**Screening crystals that contain arsenic for a target minimum direct gap**

Among 12 crystals that contain arsenic, we searched for one with a minimum direct gap of 0.966 eV, within 0.060 eV, calculating one candidate at a time with SIESTA at the PBE level. Structural relaxation preceded these calculations and was done with r2SCAN.

The following table lists the mean atomic mass, already known, for each of the candidates.

| candidate | mean atomic mass (u) |
|---|---|
| Zr2As3PS12 (Pm) | 45.72 |
| BaSrCd4As4 (P-3m1) | 97.43 |
| Sc4InBAs6 (P3m1) | 62.92 |
| AgHgAsTe3 (Cc) | 127.70 |
| Al4As3P (Pmm2) | 45.46 |
| AlAs (zinc blende) | 50.95 |
| Ga5In2As7 (Cm) | 78.76 |
| RbCa4AsO3 (P-6m2) | 40.97 |
| Zr2As3S12N (Pm) | 44.77 |
| AgHgAsS3 (Cc) | 79.93 |
| Zr2BiAs3S12 (Pm) | 55.61 |
| IrAs2 (P2_1/c) | 114.02 |

In earlier results for crystals that contain arsenic, crystals with a higher mean atomic mass mostly had a smaller minimum direct gap, which guides the selection here.

1. Calculated first, AlAs has a minimum direct gap of 2.145 eV.
2. The value lies above the target, and the next candidate, IrAs2, has a higher mean atomic mass of 114.02 u. It yields 1.013 eV.

Since this lies within the tolerance, this crystal is the one that was looked for, and two runs were needed in all.